My goal was a mean nearest-neighbour distance of 2.1614 Å for Ba3SrTa2O9 (P-3m1), within 0.0010 Å, by adjusting the biaxial strain in the (0001) plane. I did the calculations in VASP at the LDA level. Any run I do has to be at one of -4.5, -3, -1.5 and 0 %, as no other settings are possible.

My first run, at -4.5 %, gave 2.1376 Å.
The last result was too low, and since stretching a crystal usually moves its atoms apart, -1.5 % was the sensible next setting. That run gave 2.1516 Å.
A linear estimate from the two latest runs gives about +0.6 %. The nearest available setting is 0 %, and there the result was 2.1612 Å.
This meets the target of 2.1614 Å within the tolerance, and I ended the search after three runs.